One candidate at a time, r2SCAN calculations in the unnamed plane-wave code give the density of 10 crystals that contain boron, until one reaches 6.8 g/cm³ within 0.1 g/cm³.

The mean atomic mass of each candidate is already known and is listed below.

\begin{tabular}{lr}
\hline
candidate & mean atomic mass (u) \\
\hline
B2SbAs (Pmm2) & 55 \\
B4Sb3P (P-43m) & 55 \\
AlBAs2 (Pmn2\_1) & 47 \\
Ta3NbB4 (Pm-3m) & 85 \\
Ti3AlB (Pm-3m) & 36 \\
AlB3P4 (P-43m) & 23 \\
Sc2BC2 (I4/mmm) & 25 \\
Sc3AlBN5 (Cm) & 24 \\
Sc4InBN6 (P3m1) & 32 \\
Y5Si3B (P6\_3/mcm) & 60 \\
\hline
\end{tabular}

Earlier results for crystals that contain boron show that those with a higher mean atomic mass mostly have a higher density. The search uses this to choose the next candidate.

The first run, for Ta3NbB4, yields a density of 11.7 g/cm³. The result lies above the target. Next is Ti3AlB, whose mean atomic mass of 36 u is lower, and the calculation gives 3.9 g/cm³. Since the value is below the target, a crystal with a higher mean atomic mass is chosen next. This is Y5Si3B, at 60 u, and it gives 4.4 g/cm³. The search ends without a match. Based on the results so far and the rule that guided the search, the wanted crystal should have a mean atomic mass between 60 u and 85 u, but none of the untried candidates falls in this range. The closest result came from Y5Si3B, with 4.4 g/cm³.